Calculations with MACE-MPA-0 in MACE were used to locate the strain along [001] under uniaxial stress at which the density of SrCu2O3 (Cmmm) came to 5.25 g/cm³, within 0.01 g/cm³. Only the settings -3, -1.5, 0, +1.5 and +3 % were available for the calculations.

A first calculation was performed at 0 % and yielded 5.33 g/cm³. The result was too high, so the next setting was taken on the side indicated by the relation that stretching a crystal usually lowers its density. +3 % was then calculated, giving 5.20 g/cm³. A straight line through the last two runs reached the target at about +1.8 %. The nearest available setting, +1.5 %, gave 5.26 g/cm³. The target of 5.25 g/cm³ was thus met within the tolerance, and no further runs were made.